Among 10 crystals that contain indium, which one has a density of 4.992 g/cm³, to within 0.040 g/cm³? Each candidate is calculated in turn with GFN1-xTB, using tblite.

The following table gives the known mean atomic mass for each candidate.

```json
[
  {"candidate": "AlGa3In2P6", "structure": "Cm", "mean atomic mass (u)": 54.3},
  {"candidate": "Ga2In5As6N", "structure": "R3m", "mean atomic mass (u)": 84.1},
  {"candidate": "Al2Ga2InP5", "structure": "Imm2", "mean atomic mass (u)": 46.3},
  {"candidate": "In6SbAsP4", "structure": "Pm", "mean atomic mass (u)": 84.1},
  {"candidate": "AlGa2In3P6", "structure": "Cm", "mean atomic mass (u)": 58.1},
  {"candidate": "Ga7InAs3P5", "structure": "Cm", "mean atomic mass (u)": 61.4},
  {"candidate": "AlGaIn2P4", "structure": "Fmm2", "mean atomic mass (u)": 56.3},
  {"candidate": "In5As2P3", "structure": "Imm2", "mean atomic mass (u)": 81.7},
  {"candidate": "Al3InAs3P", "structure": "Cm", "mean atomic mass (u)": 56.4},
  {"candidate": "In3AsP2", "structure": "Cmc2_1", "mean atomic mass (u)": 80.2}
]
```

In earlier results for crystals that contain indium, crystals with a higher mean atomic mass have usually had a higher density. The search makes use of this trend. We start with Ga2In5As6N. Its density is calculated to be 5.774 g/cm³. Too high. A lower mean atomic mass should help, so AlGa2In3P6 is next, with a mean atomic mass of 58.1 u. It gives 4.026 g/cm³. This is too low, so the next candidate should have a higher mean atomic mass: In3AsP2, with 80.2 u. It gives 4.927 g/cm³. A linear estimate from the last two results suggests a mean atomic mass of about 81.8 u. Among those left, In5As2P3 is nearest, with 81.7 u. Its result is 5.001 g/cm³. That matches the target of 4.992 g/cm³ within the tolerance, and the search is complete after four runs.